This section searches for the pressure that brings the density of Ta2C (CdI2 type) to 15.34 g/cm³, within 0.02 g/cm³. All runs use PBEsol in VASP. For this question, the available settings are 0, 3, 6 and 9 GPa, and we cannot compute any values in between.

The first run, at 0 GPa, gives 15.18 g/cm³. So far the result is too low. We know that pressure raises the density. This points to 3 GPa, which yields 15.35 g/cm³. The result falls within the tolerance, so no further run is needed. An interpolation between the runs gives about 2.82 GPa as the setting for exactly 15.34 g/cm³.